# Finding the biaxial strain in the (10-10) plane at which MgZn2O3 (P3m1) reaches a set in-plane stress

Sought is the biaxial strain in the (10-10) plane that brings the in-plane stress of MgZn2O3 (P3m1) to 5.127 GPa, to within 0.500 GPa, as calculated with LDA in SIESTA. The setting must be one of -3, -1.5, +1.5 and +3 %, as no other runs are possible.

The first run, at +1.5 %, gives 2.649 GPa.

Here the value is too low. It is known that more stretching needs more tensile stress, so +3 % is chosen next. The run gives 5.386 GPa.

This meets the target: +3 % gives 5.386 GPa, after two runs.